## Identifying a crystal with a chosen minimum direct gap among crystals of space group R3 that contain oxygen

The minimum direct gap is to be calculated, candidate by candidate, for 12 crystals of space group R3 that contain oxygen until one matches 6.5 eV within 0.1 eV. All runs use GLLB-SC in GPAW. The structures used here were obtained from an earlier relaxation with PBE.

Known values of mean atomic mass for the candidates are as follows.

```
candidate   mean atomic mass (u)
Al2CdGeO6                     33
LiNb2AgO6                     40
NaLiNb2O6                     31
Al3GaO6                       25
ScAl2BiO6                     40
Na2TiWO6                      37
ZnCdSn2O6                     51
AlGa3O6                       33
AlGa2InO6                     38
Ga3InO6                       42
NaLiTaNbO6                    40
AlGaO3                        29
```

Prior data on crystals of space group R3 that contain oxygen link a higher mean atomic mass with a smaller minimum direct gap in most cases. This relation directs the search.

1. We start with ZnCdSn2O6, which gives 2.9 eV.
2. To raise the result, the search moves to a lower mean atomic mass with NaLiNb2O6 (31 u), which gives 5.6 eV.
3. Since the value lies below the target, we choose Al3GaO6, a crystal with a lower mean atomic mass (25 u). It returns 7.3 eV.
4. A linear estimate from the last two results places the target near a mean atomic mass of 28 u. The closest remaining candidate, AlGaO3 at 29 u, yields 6.2 eV.

The search ends without a match. The results so far and the guiding rule place the wanted crystal at a mean atomic mass between 25 u and 29 u, yet no untried candidate lies in that interval. The closest result, 6.2 eV, belongs to AlGaO3.